This part of the work searches over biaxial strain in its plane for PdPtAsI (single layer) until its mean nearest-neighbour distance matches 2.5798 Å to within 0.0020 Å, using PBEsol calculations in CP2K 2026.2. Runs are only possible at -1, 0, +1 and +2 %.

Starting from 0 %, we get 2.5529 Å. So far the result is too low. Since stretching a crystal usually moves its atoms apart, we moved to +2 % next, and that gave 2.5790 Å. This meets the target of 2.5798 Å within the tolerance, and the search is finished.